Finding the strain along [0001] under uniaxial stress at which AlGa3P4 (P3m1) reaches a wanted minimum direct gap

Using GPAW 26.7.0 with WC, we search for the strain along [0001] under uniaxial stress at which the minimum direct gap of AlGa3P4 (P3m1) equals 1.58 eV, allowing 0.01 eV. Before the calculations, the structures were relaxed using PBEsol. Runs can be performed at -2, -1, 0, +1 and +2 %, but not at any intermediate setting.

We start at -1 %, which gives 1.41 eV. This is too low, and one run does not show which way to go, so we try +1 %, which gives 1.55 eV. The last step went the right way but not far enough, so we go on to +2 %, which gives 1.59 eV. That result meets the target of 1.58 eV within the tolerance, and we stop after three runs.